A crystal with a set minimum direct gap among crystals that contain sulfur

Which of 14 crystals that contain sulfur has a minimum direct gap of 0.98 eV, within 0.05 eV? The minimum direct gap is calculated for one candidate at a time, with vdW-DF-C09 in SIESTA.

Candidates and their known mean atomic mass:

\begin{tabular}{lrr}
\hline
candidate & structure & mean atomic mass (u) \\
\hline
Ge2Bi2Te4S & R3m & 122.9 \\
ZrS2 & CdI2 type & 51.8 \\
ZnHgSeS & P3m1 & 94.3 \\
MgCdS2 & P3m1 & 50.2 \\
Ge2Sb2Te4S & R3m & 103.5 \\
TiSnS4 & I-4m2 & 49.1 \\
GeS & wurtzite & 52.3 \\
HfS2 & Pa-3 & 80.9 \\
CaZnCdS3 & P3m1 & 52.3 \\
Zn2SeS & P-4m2 & 60.4 \\
AlCuS2 & P6\_3/mmc & 38.7 \\
MoSeS & P3m1 & 69.0 \\
GaS & R-3m & 50.9 \\
ZrHf2S6 & C2/m & 71.2 \\
\hline
\end{tabular}

Guide for this search: among crystals that contain sulfur, those with a higher mean atomic mass mostly have a smaller minimum direct gap. This comes from earlier results.

The search starts with ZrHf2S6, which gives 0.86 eV.

That is too low. Next comes a crystal with a lower mean atomic mass: MoSeS, at 69.0 u. It gives 0.97 eV.

This crystal fits. The search is complete after two runs.